Target: a density of states near the Fermi level of 0.531 states/eV per atom for MoAs2 (C2/m), with a tolerance of 0.010 states/eV per atom. We vary the thickness of a film with (100) faces and calculate each case with r2SCAN in VASP 6.6.1. The settings we can actually compute are 3.9, 7.9, 11.8 and 15.8 Å, and no others.

Starting from 15.8 Å, we obtain 0.465 states/eV per atom.

The first run used a setting at the end of the range. Its result was too low. Only settings on one side remain. The next run uses 7.9 Å. It gives 0.615 states/eV per atom.

The target lies between the results at 7.9 Å and 15.8 Å, so we try 11.8 Å in between. It gives 0.527 states/eV per atom.

That is inside the tolerance. No further runs are needed.